Which of the crystals of three elements has the effective hole mass we want

Out of 14 crystals of three elements, we want the one with an effective hole mass of 0.35 mₑ, give or take 0.08 mₑ. Each candidate gets its own PBEsol run in Quantum ESPRESSO. One thing to know: the crystal structures came from an earlier relaxation with PBE. Each candidate has a known band gap from earlier calculations. They are listed below.

| candidate | band gap (eV) |
|---|---|
| CsReS4 (I4_1/amd) | 1.1 |
| CdCO3 (R-3c) | 2.5 |
| MgZnSe2 (P-4m2) | 1.6 |
| GaInP2 (P-4m2) | 0.7 |
| YAlO3 (cubic perovskite) | 2.8 |
| Si2SnC3 (P3m1) | 0.7 |
| ScAlO3 (R3c) | 4.7 |
| ZrGeO4 (P2_1/c) | 2.3 |
| Al3InO6 (R3) | 3.4 |
| KPH2 (P2_1/m) | 2.0 |
| SiGe3O8 (C2) | 3.6 |
| Al4SbAs3 (Amm2) | 0.7 |
| Ga3As2P (P3m1) | 0.5 |
| Zn4CdS5 (I-4m2) | 1.5 |

Earlier results on crystals of three elements tell us something. Band gaps and effective hole masses mostly rise together there. A larger band gap points to a larger effective hole mass. That guides the search. First candidate: KPH2. Result: 0.69 mₑ. The value is too high, so we move to a smaller band gap. We take Zn4CdS5 (1.5 eV) and get 0.34 mₑ. That matches 0.35 mₑ. This is the one. It took two runs.